Which of 9 crystals of space group C2/m has a longitudinal speed of sound of 7.34 km/s, within 0.20 km/s? Candidates are calculated one by one with SevenNet-0 in SevenNet 0.13.0.

Known in advance, the mean atomic mass of each candidate is listed below:

| candidate | mean atomic mass (u) |
|---|---|
| Si2GeSnO8 | 31 |
| Ba2Na4SrCaBi4 | 111 |
| YAl2InN4 | 39 |
| CoW7 | 168 |
| Li3AlGa2S6 | 32 |
| Sc3Al2N5 | 26 |
| MgSiO3 | 20 |
| Zn6Te5Se | 92 |
| Na6I5Cl | 67 |

For crystals of space group C2/m, a higher mean atomic mass has mostly come with a lower longitudinal speed of sound in earlier results, and the choice uses this.

To begin, Si2GeSnO8 was calculated. It gives 8.74 km/s. Above target, so YAl2InN4 is chosen for its higher mean atomic mass of 39 u. It yields 7.21 km/s. With this result, the crystal sought is identified.